An electron affinity of 5.045 eV, within 0.100 eV, is sought among 9 films with (110) faces. The electron affinity of each candidate is obtained separately from a PBE+D3(BJ) calculation in SIESTA.

For each candidate the band gap is already known from earlier calculations, and these values are collected in the following table.

```
candidate     crystal structure                    film  band gap (eV)
KNa2Cl3(110)                  –  8 Å, Na at the surface          3.507
SnC(110)            zinc blende         3.6 Å, H-capped          3.042
Ba2AgSb(110)            Heusler                   8.9 Å          0.171
Rb2KCl3(110)                  –  8 Å, Rb at the surface          4.692
KCl(110)                      –   8 Å, K at the surface          4.542
CaGeN2(110)               I-42d                   3.8 Å          1.500
InP(110)            zinc blende                  10.4 Å          1.151
AlP(110)            zinc blende                   5.8 Å          0.427
Li2O(110)          antifluorite                  14.7 Å          3.833
```

Among films with (110) faces, a larger band gap has generally gone together with a smaller electron affinity in earlier results, which helps to decide which candidate to try.

The crystal Li2O(110) comes first, and its electron affinity turns out to be 1.034 eV.

To bring the result up, a crystal with a smaller band gap is needed, and AlP(110), with a band gap of 0.427 eV, gives 5.030 eV.

This result lies within the tolerance, and the crystal is the one sought.